### Matching a set Debye temperature within a group of crystals of space group Pm

Task: find which of 9 crystals of space group Pm has a Debye temperature of 371.96 K within 8.00 K, calculating the Debye temperature with PET-OMat-S in UPET for one candidate at a time. The table lists the volume per atom of every candidate, as known from earlier calculations.

```
candidate      volume per atom (Å³)
Ge12SnPb3                    28.088
Mg2BeCd2HgSe6                26.638
La2ScFeO6                    15.824
MnFe9PdPt                    12.413
Si7C                         17.484
AlGa5SbAs5                   24.841
ZrNiPt2Ge4                   17.083
Cs3KAg2Sb2                   42.018
CoPd3Si4                     14.181
```

Guide: for crystals of space group Pm, earlier results show a lower Debye temperature mostly where the volume per atom is larger. For CoPd3Si4, tried first, the Debye temperature comes out at 399.09 K. The result is too high. La2ScFeO6, with the larger volume per atom of 15.824 Å³, follows and gives 369.39 K. This crystal is therefore the answer, found after two runs.